## Finding the share of Sn replaced by Si that gives SnO2 (rutile) the wanted band gap

The question is at which share of Sn replaced by Si the band gap of SnO2 (rutile) reaches 2.89 eV, within 0.20 eV. I answered it with mBJ calculations in VASP. Before these calculations, the structures were relaxed with r2SCAN. The settings available to me are 0, 25, 50, 75 and 100 %, and nothing in between.

Starting at 75 %, I got 5.31 eV.
That lies above the target. A second run at 25 % was needed to find the direction. It gives 3.32 eV.
The last step helped, but not enough. 0 %, further along, gives 2.91 eV.
That is within the tolerance, so the search stops here.

This table gives each run in the order I made it.

| share replaced (%) | band gap (eV) |
|---|---|
| 75 | 5.31 |
| 25 | 3.32 |
| 0 | 2.91 |